### Strain along [001] under uniaxial stress as a means to set the volume per atom of Zn3CdTe2S2 (Cmm2)

At which strain along [001] under uniaxial stress does the volume per atom of Zn3CdTe2S2 (Cmm2) come to 26.422 Å³, within 0.005 Å³? This is answered with PBE in CP2K. The available runs are limited to 0, +0.5, +1 and +1.5 %.

Starting at 0 %, the value is 26.350 Å³. The next run uses +1 % and gives 26.419 Å³. This choice follows from the last result, which was too low, and from the fact that stretching a crystal usually gives it more volume. With this, the target is reached. Two runs were needed in total.